Using HSE06 in VASP, we calculated the band gap of one candidate at a time, looking among 10 crystals of space group Cm for a value of 2.3 eV within 0.1 eV. The calculations started from structures that had been relaxed with r2SCAN. Before any runs were made, the mean atomic mass of every candidate was available, and the table listed it.

```
candidate    mean atomic mass (u)
Al4GaInN6                   31.38
GeSb2Te2S2                  90.78
AlGaIn4N6                   53.34
GaIn4Sb3As2                104.41
ScAlGaIn3N6                 47.51
InAlN2                      42.45
Sn2Pb3Se3S2                116.01
Sc3AlInN5                   34.67
AlGa3SbAs3                  72.83
Al2In3Sb2P3                 73.49
```

The choice was guided by earlier results for crystals of space group Cm: among them, a higher mean atomic mass mostly came with a smaller band gap. The first candidate was AlGa3SbAs3, whose band gap came out as 1.2 eV. The value lay below the target, so the search moved to a lower mean atomic mass. For InAlN2, with 42.45 u, the calculation gave 2.3 eV. The result was within the tolerance of the target, which identified this crystal as the one sought.